Finding the strain along [0001] under uniaxial stress that gives Co2Ir (CdI2 type) the wanted Fermi velocity

I searched for the strain along [0001] under uniaxial stress that gave Co2Ir (CdI2 type) a Fermi velocity of 3.774 ×10⁵ m/s within 0.006 ×10⁵ m/s, calculating each setting with r2SCAN in GPAW 26.7.0. The geometries came from an earlier relaxation with PBEsol. Only the settings -2.4, -1.2, 0, +1.2 and +2.4 % were available for runs, so I could not check anything in between.

The starting point was 0 %, and the run there gave 3.720 ×10⁵ m/s. The result fell short of the target, and I did not yet know which way to go, so I ran +2.4 % next to find out. It gave 3.656 ×10⁵ m/s. A linear estimate from the previous two points gave about -2.0 %. I ran the nearest available setting, -2.4 %, which gave 3.774 ×10⁵ m/s. Since that was close enough to 3.774 ×10⁵ m/s, no further runs were needed.